## What strain along [100] under uniaxial stress gives Ba2ZrTiO6 (P4/mmm) the uniaxial stress we are after

The question was at which strain along [100] under uniaxial stress the uniaxial stress of Ba2ZrTiO6 (P4/mmm) reaches -2.88 GPa, to within 0.50 GPa. I've tried to answer it with PET-OMAD-S calculations in UPET 0.3.1. The calculations can only be run at -2, -1, +1 and +2 %.

Starting at +1 %, I obtained 2.47 GPa. So far the value had come out too high. As more stretching needs more tensile stress, the sensible next step was -1 %, and that run gave -2.54 GPa. That falls within the tolerance, so no further runs were needed.